Worked example: the strain along a shortest lattice vector under uniaxial stress at which GeBiSbTe4 (single layer) reaches a given band gap

We wish to know the strain along a shortest lattice vector under uniaxial stress at which the band gap of GeBiSbTe4 (single layer) comes to 0.83 eV, give or take 0.01 eV. Calculations with PBE, carried out in GPAW, will settle the question. Runs are available at 0, +0.75, +1.5 and +3 % only, so the answer must be sought among these settings.

The opening run is made at 0 %, and it returns 0.87 eV. The opening run, at an extreme setting, gave too high a value. That leaves settings on a single side. Next is +0.75 %, with a result of 0.83 eV. That result is close enough to the target of 0.83 eV, and the search ends after two runs.